### Selecting one of the crystals that contain boron by its Young's modulus

The Young's modulus of 11 crystals that contain boron is not yet known. One with 279 GPa, within 10 GPa, is wanted. They are calculated one at a time with PET-OMat-S in UPET. The candidates and their volumes per atom from earlier calculations are listed in the table.

| candidate | structure | volume per atom (Å³) |
|---|---|---|
| FeCoB2 | Pbcm | 7.9 |
| ScIn3B3 | R3m | 21.2 |
| Al2In3BSb3P3 | P31m | 26.1 |
| CrFeBAs | Pmn2_1 | 11.3 |
| ScAl2B5N8 | Cm | 8.0 |
| Mo3B | Cmcm | 13.2 |
| AlB4P4N | R3m | 11.7 |
| AlB2AsP2 | I-4m2 | 15.3 |
| SrB6 | Pm-3m | 10.5 |
| MnCoB4 | Pmm2 | 7.7 |
| Al3GaB2N6 | P3m1 | 9.3 |

Earlier results on crystals that contain boron give a trend. Where the volume per atom is larger, the Young's modulus is mostly lower. The choice of candidate follows it.

1. ScAl2B5N8 goes first and gives 298 GPa.
2. Since this exceeds the target, the search moves to a larger volume per atom. SrB6 has 10.5 Å³ and gives 274 GPa.

This crystal meets the target of 279 GPa. The search stops here.